Transverse strain of CaC2 (I4/mmm) as a function of strain along [110] under uniaxial stress

Target: a transverse strain of 0.21 % for CaC2 (I4/mmm), within 0.04 %. Setting varied: strain along [110] under uniaxial stress. Method: PET-OMat-S in UPET. The data set covers -3, -1.5, +1.5 and +3 % and no other settings.

We start at +1.5 %. This gives -0.22 %.

The last value was too low. It is known that a crystal that is stretched in one direction usually shrinks across it. The next run therefore uses -1.5 %, and the result is 0.22 %.

The target is met within the tolerance. The search ends after two runs.